### Thickness of a film with (11-20) faces as a means of setting the work function of WN (WC type)

This section determines the thickness of a film with (11-20) faces at which WN (WC type) attains a work function of 4.558 eV, within 0.005 eV, using LDA calculations carried out in SIESTA. Before these calculations, all structures were relaxed with PBEsol. Calculations are available at 4.3, 5.7, 7.1 and 8.5 Å and at no other settings.

We begin at 4.3 Å, where the calculation yields 4.424 eV. The first run was placed at one end of the range of settings, and its result came out too low. Only settings on one side are left to try, so the search moves to 7.1 Å, which gives 4.560 eV. The target of 4.558 eV is thereby met within the tolerance, after two runs in all.